### Search over the pressure for a target transverse speed of sound of MgS (rock salt)

To locate the pressure giving a transverse speed of sound of 4.857 km/s (within 0.020 km/s) for MgS (rock salt), a series of PBEsol calculations was run in Quantum ESPRESSO. The grid of settings comprised 0, 3, 6, 9 and 12 GPa only.

A first calculation was made at 12 GPa and gave 4.951 km/s.

The starting run was made at the end of the available range, and its value was too high. Only settings on one side were left, and 9 GPa was tried next. It gave 4.866 km/s. With this result inside the tolerance, the search ended.